For Sr2TiSnO6 (Fm-3m), the strain along [110] under uniaxial stress is to be found at which the band gap equals 3.049 eV within 0.008 eV. To this end, a series of calculations is performed in VASP with PBEsol. Runs were possible at 0, +1, +2 and +3 % only, and the discussion below is confined to these settings.

As a starting point, the calculation at 0 % gives 3.144 eV. The value obtained at the extreme setting used first is too high. This leaves only the settings on one side to be examined, beginning with +1 %, for which the calculation gives 3.099 eV.

The straight line defined by the last two results crosses the target at roughly +2.1 %. The run at +2 %, the nearest setting, gives 3.049 eV. As this value is within the tolerance of the target, the search is concluded, having required three runs in total.